Find the biaxial strain in the (100) plane at which Hf2TiCrN4 (Pmm2) has a maximum atomic spin moment of 2.097 μB, within 0.010 μB. The runs use PBEsol in GPAW. Runs are possible only at -1.6, -0.8, 0, +0.8 and +1.6 %.

At -1.6 %, the first run gives 1.996 μB. An end setting was used first and its value is too low. Only one side is left to search, and -0.8 % comes next, with 2.050 μB.

A linear estimate gives about -0.10 %. The nearest setting that can be run is 0 %. It gives 2.099 μB. Close enough to 2.097 μB, within the tolerance. Done.